The question addressed is which of 8 crystals of space group Pmma that contain tin has a volume per atom of 28.47 Å³, within 0.20 Å³. The volume per atom is calculated one candidate at a time with PET-OMAD-S in UPET. Known values of the mean atomic mass are available for every candidate, as listed here.

| candidate | mean atomic mass (u) |
|---|---|
| GeSn | 95.67 |
| Si2GeSn | 61.88 |
| HfSnO4 | 60.20 |
| SnSiO4 | 35.13 |
| SnSb | 120.23 |
| Si3Sn | 50.74 |
| HfSnS4 | 70.91 |
| SiSn | 73.40 |

Among crystals of space group Pmma that contain tin, a higher mean atomic mass has mostly been found together with a larger volume per atom in earlier results. The choice of the next candidate is guided by this.

A first calculation was made for Si2GeSn, giving 23.83 Å³. The value is too low. The search moves to a higher mean atomic mass. For GeSn, with 95.67 u, the result is 28.56 Å³. This crystal is therefore taken to be the one sought, and the search is concluded after two runs.